We look for the pressure that gives WSiGeO6 (P2) a volume per atom of 14.32 Å³, within 0.20 Å³. Each run is a rev-vdW-DF2 calculation in VASP. Runs were possible at a fixed set of settings only. These were 0, 3, 6 and 9 GPa.

A first calculation at 0 GPa gives 16.87 Å³. It is known that pressure lowers the volume per atom. With the value too high, the search turns to 6 GPa. The result there is 14.21 Å³. That is within the tolerance, and the search ends. Between the runs, interpolation places the exact target of 14.32 Å³ at around 5.75 GPa.